# Locating the biaxial strain in the (001) plane at which Si2GeN4 (Cc) attains a given effective electron mass

For Si2GeN4 (Cc), the biaxial strain in the (001) plane is sought at which the effective electron mass equals 0.46 mₑ to within 0.01 mₑ. The calculations employ mBJ and were run in VASP. Prior to these calculations, the crystal structures had been relaxed with PBEsol. The available settings are limited to -2.25, -1.5, -0.75 and 0 %, and calculations at intermediate values are not possible.

The initial run was made at 0 % and produced 0.43 mₑ.

The starting setting was the most extreme one available. Its value fell short of the target. Settings on the far side do not exist, so the search moved the other way. With -1.5 %, the value is 0.49 mₑ.

A linear estimate from the last two results places the target at about -0.75 %. The run was made at -0.75 %, the closest setting available, and yielded 0.46 mₑ.

This lies within the tolerance of the target, and the search is concluded after three runs.